### Search over pressure for a target band gap of GaInO3 (P6_3/mmc)

For GaInO3 (P6_3/mmc), the question was at which pressure its band gap would equal 1.613 eV, within 0.010 eV. It was answered with PBEsol calculations run in VASP. The calculations could be set up only at the following settings: 0, 1.5, 3 and 6 GPa.

At 0 GPa, the first result was 1.490 eV.

Because the first run had already used an extreme setting and its value was too low, the search could only move in one direction. The next run used 3 GPa, which gave 1.608 eV.

This met the target within the tolerance. In all, two runs were made.